The task: among 9 films that contain silver, find one whose electron affinity is 2.682 eV, within 0.050 eV. We run PBE0@PBE in GPAW for one crystal at a time. The crystal structures were relaxed beforehand with a different method, PBE. Here is the band gap of each candidate, as found in earlier calculations.

```
candidate,crystal structure,film,band gap (eV)
AlAgSeS(010),Cc,4.2 Å,4.465
AgPS3(110),C2/m,22.6 Å,3.303
AgBiAsI(11-20),P3m1,8.5 Å,1.700
Li2AgBr3(010),C2/m,12.0 Å,4.690
K3Ag2Cl5(110),–,"11 Å, Ag at the surface",4.463
AgGaS2(110),I-42d,10.2 Å,3.401
LiAgSi4N6(110),–,"9 Å, Ag at the surface",4.005
AgBiS2(11-20),R-3m,8.1 Å,2.353
AgCl(001),rock salt,14.0 Å,3.258
```

Earlier results give us a rule of thumb for films that contain silver. When the band gap is larger, the electron affinity is mostly smaller. This guides which candidate we try.

1. First up is K3Ag2Cl5(110), with an electron affinity of 3.995 eV.
2. We are above the target. So we look for a larger band gap. Li2AgBr3(010), at 4.690 eV, gives 2.705 eV.

That is close enough to 2.682 eV. This crystal is the one we wanted.